Selecting from crystals that contain phosphorus by band gap

Among 12 crystals that contain phosphorus, one with a band gap of 0.873 eV, within 0.060 eV, is sought. Candidates are calculated one at a time with r2SCAN+D3(BJ) in GPAW. Structural relaxation had been carried out separately, with PBE.

For all candidates, the mean atomic mass is known in advance:

| candidate | structure | mean atomic mass (u) |
|---|---|---|
| InSbAsP | Pmm2 | 86 |
| Al2Ga2P3N | Cm | 38 |
| Ga3Sb2P | I-4m2 | 81 |
| GaInAsP | P3m1 | 73 |
| Li2PbPN | P4/mmm | 53 |
| GaInAsP | Pmm2 | 73 |
| Al2In2SbAs2P | Pm | 73 |
| In2AsP | P3m1 | 84 |
| Al2Ga2As2PN | Cm | 49 |
| Al2AsP | P-4m2 | 40 |
| Li4PH | I4_1/a | 10 |
| In4Sb3P | P-43m | 107 |

For crystals that contain phosphorus, earlier results show that a higher mean atomic mass mostly goes with a smaller band gap, and this guides the choice. The search starts with Ga3Sb2P, which gives 0.288 eV. Since the result is too low, Li2PbPN is taken next, with its lower mean atomic mass of 53 u. It gives 0.000 eV. Against expectation from the mean atomic mass, the result for Li2PbPN lies further from the target. Further candidates follow. Since the result is too low, Li4PH is taken next, with its lower mean atomic mass of 10 u. It gives 1.523 eV. A linear estimate from the last two results places the target near a mean atomic mass of 28 u. The closest remaining candidate is Al2Ga2P3N (38 u), which gives 1.393 eV. Since the result is too high, Al2Ga2As2PN is taken next, with its higher mean atomic mass of 49 u. It gives 0.840 eV. This is the crystal in question, and no further candidates need be examined.